Among 10 crystals of space group Pmm2, the search looks for one with a formation energy of −2.96 eV/atom, within 0.10 eV/atom. Each candidate is calculated separately with LDA in SIESTA. The table below collects the mean nearest-neighbour distance of all candidates, as obtained in earlier calculations.

\begin{tabular}{lr}
\hline
candidate & mean nearest-neighbour distance (Å) \\
\hline
Zr2TiTaSi4 & 2.597 \\
Mg3CdTe2SeS & 2.583 \\
HfTiCuAs3 & 2.595 \\
Ga2In2AsP3 & 2.422 \\
Co5Re3 & 2.467 \\
Ca2TiRuO6 & 2.013 \\
Ta2O5 & 1.917 \\
Sr2TaBiO6 & 2.080 \\
Al3Ga3P5N & 2.269 \\
In4SbAsP2 & 2.593 \\
\hline
\end{tabular}

Among crystals of space group Pmm2, a larger mean nearest-neighbour distance mostly goes with a higher formation energy, according to earlier results. This guides the choice of candidates.

The first run, for In4SbAsP2, yields a formation energy of −0.15 eV/atom. To lower the result, the search moves to a smaller mean nearest-neighbour distance, choosing Ca2TiRuO6 (2.013 Å). Its result is −2.93 eV/atom. The result is close enough to the target, and the search stops at this crystal.